The goal is to find the strain along [001] under uniaxial stress that gives InAs (zinc blende) a volume per atom of 28.22 Å³, within 0.02 Å³. Calculations with WC in GPAW are used for this. The calculations can only be done at -2.4, -1.2, 0, +1.2 and +2.4 %.

A first run is made at 0 %. It gives 28.09 Å³. So far the result is too low. Since stretching a crystal usually gives it more volume, the next setting should be +1.2 %. The run with +1.2 % gives 28.18 Å³. The last step was in the right direction. More of the same change is needed. The run at +2.4 % gives 28.28 Å³. Between +1.2 % and +2.4 % there is no further setting. The target of 28.22 Å³ lies between their two results. Still, both are outside the tolerance. Of the two, +1.2 % comes closest with 28.18 Å³. A linear estimate gives about +1.7 % for the target.